We want the volume per atom of CaMg2Sb2 (P-3m1) to be 28.728 Å³, within 0.030 Å³, and vary the strain along [1-100] under uniaxial stress to get there. The calculations use PBE in VASP 6.6.1. Only the following settings can be run: -1.2, 0, +1.2 and +2.4 %.

Starting at +1.2 %, the value comes out as 29.045 Å³. The value so far is too high. Since stretching a crystal usually gives it more volume, the next setting should lie on the side that corrects this, so the next run uses -1.2 %. It gives 28.709 Å³. This is within the tolerance, so the search stops here.